Matching a required density within a set of crystals of space group P4/mmm

Among 14 crystals of space group P4/mmm, I look for a density of 18.98 g/cm³ within 0.60 g/cm³. Each candidate is calculated in turn with PBEsol in Quantum ESPRESSO 7.5. Below, the candidates are listed with their mean atomic mass, which is already known.

```
candidate   mean atomic mass (u)
Li5HfAs2N                     42
MgNiH2                        21
PdPt3                        173
TaRh2Ir                      145
La6ZnAlC2                     95
Tl2BrCl                      131
KLiF2                         21
CuSnPF                        58
Mn2FeNi                       56
CaCoO2                        33
VZn2Al                        52
SrCa6Ge                       50
MnFePt2                      125
Cs2NaSbCl6                    62
```

Since earlier results for crystals of space group P4/mmm mostly pair a higher mean atomic mass with a higher density, I use the mean atomic mass to pick which candidate to try. I start with Mn2FeNi, whose density comes out as 8.31 g/cm³. The value lies below the target, so I select TaRh2Ir, with a higher mean atomic mass of 145 u. I find 16.73 g/cm³. From a linear estimate based on the last two results, I expect the target near a mean atomic mass of 169 u. The nearest remaining candidate is PdPt3, at 173 u, which yields 19.34 g/cm³. This crystal is the one sought, as its value is close enough to 18.98 g/cm³ to meet the tolerance.